## Search over pressure for a specified electron mean free path at 300 K of LaB6 (Pm-3m)

For LaB6 (Pm-3m), the pressure is sought at which the electron mean free path at 300 K equals 30.1 nm to within 0.3 nm. The electron mean free path at 300 K is calculated with r2SCAN using the unnamed plane-wave code. The accessible settings are limited to 0, 2.5, 5 and 10 GPa, and the answer is therefore confined to these values.

A first calculation was made at 2.5 GPa. It gave 25.5 nm. The value falls short of the target, and one run alone does not indicate the direction. A second run at 5 GPa gave 27.0 nm. According to a linear estimate based on the last two runs, the target lies at about 10.2 GPa. The nearest possible setting is 10 GPa, and it gave 30.0 nm. The target is thus met within the tolerance, and the search concludes.